### Band gap of SnTe2 (single layer) as a function of share of Te replaced by Se

At which share of Te replaced by Se does the band gap of SnTe2 (single layer) reach 0.786 eV, within 0.040 eV? Calculations with PBE in GPAW 26.7.0 answer this. We can run the calculation at 0, 50, 83.3 and 100 % only.

First run: 50 %. Result: 0.201 eV.

This is below the target. With only one run, the direction is unclear. So we also run at 83.3 %. The result is 0.557 eV.

The last step went the right way, but not far enough. The next run is at 100 %, further on. It gives 0.793 eV.

This is within the tolerance of the target value. We stop here after three runs.